Finding the biaxial strain in the (100) plane that gives ZnSiAs2 (I-42d) the wanted mean nearest-neighbour distance

The question here is what biaxial strain in the (100) plane brings the mean nearest-neighbour distance of ZnSiAs2 (I-42d) to 2.376 Å, to within 0.001 Å. Calculations with PBEsol in Quantum ESPRESSO answer it. The runs are limited to the following settings: -3, -2, -1 and 0 %.

The first calculation, at 0 %, gives 2.385 Å. The value so far is too high. Since stretching a crystal usually moves its atoms apart, the next run goes to -1 %, which gives 2.377 Å. This one is inside the tolerance, and the search ends with two runs.